Which of 9 films that contain carbon has a work function of 3.741 eV, within 0.020 eV? The work function is calculated with PBEsol in Quantum ESPRESSO, one candidate at a time.

The mean nearest-neighbour distance of every candidate has been calculated before. These values appear in the table.

| candidate | crystal structure | film | mean nearest-neighbour distance (Å) |
|---|---|---|---|
| Nb4V2C3N3(100) | C2/m | 13.7 Å | 2.06 |
| Hf3C2N(001) | I4/mmm | 13.7 Å | 2.22 |
| Hf2CN(11-20) | R-3m | 8.1 Å | 2.17 |
| TiTa2C3(100) | C2/m | 19.8 Å | 2.15 |
| TiNbCN(11-20) | P3m1 | 5.9 Å | 2.03 |
| HfNb2CN2(001) | Immm | 14.1 Å | 2.16 |
| Nb3CN2(001) | Immm | 9.4 Å | 2.12 |
| Hf2Mo2CN(100) | Cmmm | 10.4 Å | 2.11 |
| TiNbC(11-20) | P3m1 | 4.6 Å | 2.04 |

Earlier work on films that contain carbon links mean nearest-neighbour distance to work function. A larger mean nearest-neighbour distance mostly comes with a smaller work function. The choice of candidates follows this.

For the first candidate, Hf3C2N(001), the work function is 3.288 eV. Below target. We move to a smaller mean nearest-neighbour distance and calculate Hf2Mo2CN(100), at 2.11 Å. This gives 3.757 eV. Its result lies within the tolerance of the target value, 3.741 eV. This crystal is the one sought.